The question addressed here is which biaxial strain in the (001) plane brings the minimum direct gap of KF (rock salt) to 9.06 eV, to within 0.02 eV, and it is answered by a series of PBE0@PBE calculations with GPAW 26.7.0. All calculations start from crystal structures that had been relaxed beforehand with PBEsol. Only the settings -1.5, 0, +1.5 and +3 % are admissible in the runs, which means that the search proceeds over these values alone.

At 0 %, the starting point of the search, the result is 9.20 eV. Because the value is too high and the direction of the change is not yet known, a second calculation is carried out at +3 %, giving 8.87 eV. The linear estimate from the last two runs places the target at roughly +1.3 %, so the next run is made at +1.5 %, the nearest setting available. It gives 9.05 eV. Since this falls inside the tolerance, the search ends, after three runs in total.

All calculations made in the course of this search appear in the table below, in the order in which they were run.

\begin{tabular}{lr}
\hline
strain (\%) & minimum direct gap (eV) \\
\hline
0 & 9.20 \\
3 & 8.87 \\
1.5 & 9.05 \\
\hline
\end{tabular}